We search 8 crystals that contain carbon for a density of 6.0 g/cm³, within 0.1 g/cm³. Candidates are calculated one by one with PBE in the unnamed plane-wave code. We already have the mean atomic mass for all candidates. The table lists it.

\begin{tabular}{lr}
\hline
candidate & mean atomic mass (u) \\
\hline
SiGe5C6 (P3m1) & 39 \\
Zr2Si2C (P6/mmm) & 50 \\
ZnC (Immm) & 39 \\
Be2Ga2C3 (P6/mmm) & 28 \\
TaC3 (P6\_3/mmc) & 54 \\
NbC3 (P6\_3/mmc) & 32 \\
Mo2C3 (Pm-3m) & 46 \\
NbC7 (P-3m1) & 22 \\
\hline
\end{tabular}

For crystals that contain carbon, earlier results show that a higher mean atomic mass mostly goes with a higher density. This guides the choice.

1. First comes TaC3, with a result of 9.2 g/cm³.
2. That is too high. So we take a crystal with a lower mean atomic mass: SiGe5C6, at 39 u. It gives 5.4 g/cm³.
3. The value is too low. Next comes Mo2C3, whose mean atomic mass is higher, at 46 u. It gives 6.0 g/cm³.

So this crystal is the one. The search took three runs.